At which biaxial strain in the (100) plane does the volume per atom of TiSiO4 (P2) reach 16.251 Å³, within 0.090 Å³? We answer this with rigid-ion Morse calculations in LAMMPS. We can run the calculations only at -3, -1.5, 0, +1.5 and +3 %.

Starting at 0 %, we obtain 15.545 Å³. So far the result is too low. We know that stretching a crystal usually gives it more volume, so the next run uses +3 % and gives 16.434 Å³. We take +1.5 % next, as the target lies between the values at 0 % and +3 %. This run gives 16.002 Å³. We find no setting that hits 16.251 Å³. The results for +1.5 % and +3 % sit on either side of it, both outside the tolerance. Of the two, +3 % is closer, with 16.434 Å³. A straight line through both results crosses 16.251 Å³ near +2.4 %.